The aim is to find, among 9 crystals that contain zirconium, a crystal whose maximum zone-centre phonon frequency without LO shift is 684.6 cm⁻¹ within 10.0 cm⁻¹. Each candidate is calculated in turn with PET-OMat-S in UPET.

The following values of bulk modulus for the candidates come from earlier calculations.

| candidate | bulk modulus (GPa) |
|---|---|
| LiZr4AlC2 (P-6m2) | 65.7 |
| ZrNiGe2 (P4/nmm) | 115.0 |
| ZrNbN2 (C2/m) | 256.6 |
| Zr2CrCN2 (P-3m1) | 242.3 |
| ZrNb5CN5 (P3m1) | 297.1 |
| ZrInIr4 (F-43m) | 220.7 |
| ZrSn3Se8 (R-3m) | 31.9 |
| ScZr2InN4 (Cmmm) | 202.0 |
| Zr6SiSnB (P-6) | 116.7 |

The choice rests on earlier results for crystals that contain zirconium, in which a higher bulk modulus mostly comes with a higher maximum zone-centre phonon frequency without LO shift. The first candidate is ScZr2InN4, and its maximum zone-centre phonon frequency without LO shift comes out as 515.9 cm⁻¹. The value falls short, so the next candidate has a higher bulk modulus: ZrNb5CN5 (297.1 GPa), giving 689.0 cm⁻¹. This crystal meets the target within the tolerance, which ends the search.